Searching crystals that contain indium for a chosen minimum direct gap

Using r2SCAN in VASP, we calculate the minimum direct gap of 12 crystals that contain indium one at a time until one reaches 0.910 eV, within 0.080 eV.

Earlier calculations provide the volume per atom for all of the candidates, summarised in the table that follows.

| candidate | volume per atom (Å³) |
|---|---|
| MgZnIn4O8 (F-43m) | 12.79 |
| SrIn2Se4 (Cccm) | 29.83 |
| AlInP2 (I-42d) | 22.87 |
| AlGa2In2As5 (Cm) | 24.93 |
| Ga2InP3 (I-4m2) | 21.97 |
| InS (Pnnm) | 24.87 |
| GaInO3 (R3c) | 11.06 |
| AlIn4As5 (I-4m2) | 27.25 |
| NaIn3P2Te2 (P-4m2) | 31.33 |
| Al2In5As5P2 (R3m) | 26.03 |
| AlIn4Sb3P2 (Imm2) | 29.92 |
| In6As5P (P3m1) | 28.00 |

For crystals that contain indium, earlier results indicate that the minimum direct gap is mostly smaller where the volume per atom is larger. This relation helps in choosing which candidate to try.

For SrIn2Se4, the first candidate, the calculated minimum direct gap is 2.304 eV.

This is too high, so a crystal with a larger volume per atom is chosen next: NaIn3P2Te2, with a volume per atom of 31.33 Å³. It gives 0.869 eV.

That crystal meets the target within the tolerance, so the search concludes here, having taken two runs.